**Biaxial strain in the (010) plane needed for a target density in PbO (Pmn2_1)**

Target: a density of 9.81 g/cm³ for PbO (Pmn2_1), within 0.01 g/cm³. Setting varied: biaxial strain in the (010) plane. Method: rev-vdW-DF2 in VASP. The data set covers -0.75, 0, +0.75 and +1.5 % and no other settings.

Run 1 is at 0 %. The result is 9.72 g/cm³.

The current value is too low. The next setting is -0.75 %, because stretching a crystal usually lowers its density. The result is 9.81 g/cm³.

This matches the target of 9.81 g/cm³ within the tolerance. The search stops after two runs.